### Looking through crystals that contain nitrogen for a given Young's modulus

Our task is to find, among 10 crystals that contain nitrogen, a crystal with a Young's modulus of 348 GPa, within 10 GPa. Each candidate gets its own MACE-MPA-0 calculation in MACE. Here is the formation energy for each candidate, taken from earlier calculations.

```
candidate	formation energy (eV/atom)
YSc2AlN4 (R3m)	-1.620
Ta2Nb3CN4 (P3m1)	-0.893
HfTiMoN3 (I4mm)	-1.299
HfSiGeN4 (Pm)	-0.848
Zr3NbW2N6 (Cm)	-0.918
HfTiN2 (P4/mmm)	-1.780
Nb4CrN5 (P-6m2)	-0.891
Zr4HfN5 (I4/m)	-1.762
ZrHf2TiN4 (Cm)	-1.776
Ga3AsPN (P3m1)	-0.199
```

We lean on a trend from earlier results. In crystals that contain nitrogen, the ones with a higher formation energy mostly show a lower Young's modulus, and that tells us where to look.

We begin with HfTiMoN3 and get 290 GPa. The result is below the target, so we go for a lower formation energy. With YSc2AlN4, at -1.620 eV/atom, we get 312 GPa. That lands too low. We choose ZrHf2TiN4, which has a lower formation energy of -1.776 eV/atom, and get 344 GPa. So this is the crystal we are looking for, and we stop after three runs.